## Screening of crystals that contain germanium for a prescribed band gap

Among 14 crystals that contain germanium, one with a band gap of 4.2 eV within 0.2 eV is searched for. Each candidate is calculated in turn with HSE06 using VASP. Structures relaxed beforehand with r2SCAN were used.

Each candidate is listed below together with its known mean atomic mass.

```
candidate      structure  mean atomic mass (u)
In2GeTe2S2          Imm2                 88.80
BeAg2GeS4            I-4                 53.20
Si9GeSn2            Fmm2                 46.90
CuAgHgGeTe4         Ama2                119.38
Cu4Hg2GeSnS8        Amm2                 68.95
ZnGeAs2            P-4m2                 71.96
SiGeSnO6              P2                 35.05
MgSc2GeO6         P2_1/c                 28.28
HfIn4Si2GeO14         Cm                 45.03
GeSn6C5             P31m                 70.41
Cu2HgGeTe2S2        Fmm2                 89.95
Li2GeO3           Cmc2_1                 22.42
MgZnSiGeP4           I-4                 39.29
Ba2GeO4           I4/mmm                 58.76
```

For crystals that contain germanium, earlier calculations indicate that the band gap is mostly smaller where the mean atomic mass is higher. Candidates are selected with this in mind.

First, GeSn6C5 is calculated. Its band gap is 0.9 eV.

Too low. A lower mean atomic mass is chosen next, that of MgSc2GeO6 (28.28 u), which yields 6.3 eV.

From a straight line through the two latest results, a mean atomic mass of about 44.66 u is expected. Of the remaining crystals, HfIn4Si2GeO14 (45.03 u) is nearest, giving 4.2 eV.

With three runs made in total, this crystal is identified as the one sought.